This search varies the biaxial strain in the (0001) plane for MoN (NiAs type). The target is a volume per atom of 10.28 Å³, give or take 0.02 Å³. The calculations use SevenNet-0 in SevenNet. The runs are limited to 0, +0.75, +1.5 and +2.25 %.

A run at +1.5 % comes first. It gives 10.39 Å³.

The value so far is too high. We know that stretching a crystal usually gives it more volume. This points to 0 % as the next setting. It gives 10.18 Å³.

Drawing a straight line through the last two results gives about +0.71 %. The nearest setting we can use is +0.75 %. There the value is 10.28 Å³.

The tolerance is met, so the search ends. It took three runs in total.

The table below lists all runs in the order they were made.

| strain (%) | volume per atom (Å³) |
|---|---|
| 1.5 | 10.39 |
| 0 | 10.18 |
| 0.75 | 10.28 |